Finding the strain along [100] under uniaxial stress that gives CsLaNb2O7 (P4/mmm) a target volume per atom

This page tracks a search for the strain along [100] under uniaxial stress that brings the volume per atom of CsLaNb2O7 (P4/mmm) to 16.278 Å³ within 0.020 Å³, with each run done in VASP 6.6.1 at the PBE level. Because runs can only be done at -2, -1, 0, +1 and +2 %, the question has to be settled at one of these settings.

Starting from −1 %, the result is 16.020 Å³.

Our current value is too low. Physics points the way here: stretching a crystal usually gives it more volume. Following that, we moved to 0 % and obtained 16.105 Å³.

A linear estimate based on the last two runs suggests about +2.0 %, so the next run is at +2 %, which comes out at 16.279 Å³.

The run at +2 % gives 16.279 Å³, which meets the target of 16.278 Å³. In total, three runs were needed.